At which strain along [11-20] under uniaxial stress does the transverse strain of Ge (P6_3/mmc) reach 0.200 %, within 0.020 %? Calculations with PBEsol in VASP 6.6.1 answer this. Calculations are available only at -1, -0.5, +0.5 and +1 %.

The first run, at +0.5 %, gives -0.100 %.

The current value is too low. It is known that a crystal that is stretched in one direction usually shrinks across it, so the search moves to -0.5 % and obtains 0.102 %.

By a straight line through the last two results, the target lies at about -0.99 %. Run at the nearest setting, -1 %: 0.202 %.

This meets the target within the tolerance, and no further runs are needed.

The table lists every run above in the order in which it was made.

<table>
<tr><th>strain (%)</th><th>transverse strain (%)</th></tr>
<tr><td>0.5</td><td>-0.100</td></tr>
<tr><td>-0.5</td><td>0.102</td></tr>
<tr><td>-1</td><td>0.202</td></tr>
</table>